# Finding the share of V replaced by Zr that gives V (bcc) a desired volume per atom

To find out which share of V replaced by Zr gives V (bcc) a volume per atom of 22.0 Å³, within 0.4 Å³, we carry out a series of PBEsol calculations in VASP 6.6.1. Calculations are available only at the following settings: 0, 25, 50, 75 and 100 %.

A first calculation at 75 % yields 19.9 Å³. The value is below the target, but a single run does not show the direction, so we try 100 % next and obtain 21.8 Å³. The result lies within the tolerance of the target value, so no further runs are needed.